The strain along [010] under uniaxial stress at which FeCoB2 (Pmn2_1) attains a volume per atom of 7.678 Å³, within 0.008 Å³, is sought through calculations with PBEsol in VASP. The runs are restricted to -3, -1.5, 0, +1.5 and +3 %.

The first run, at 0 %, gives 7.636 Å³. The value so far is too low. Since stretching a crystal usually gives it more volume, the next run uses +3 %, which gives 7.714 Å³. A straight line through the last two runs reaches the target at about +1.6 %, and the nearest available setting, +1.5 %, gives 7.675 Å³. This is within the tolerance of the target, and the search ends.

The table below gives every run in sequence.

| strain (%) | volume per atom (Å³) |
|---|---|
| 0 | 7.636 |
| 3 | 7.714 |
| 1.5 | 7.675 |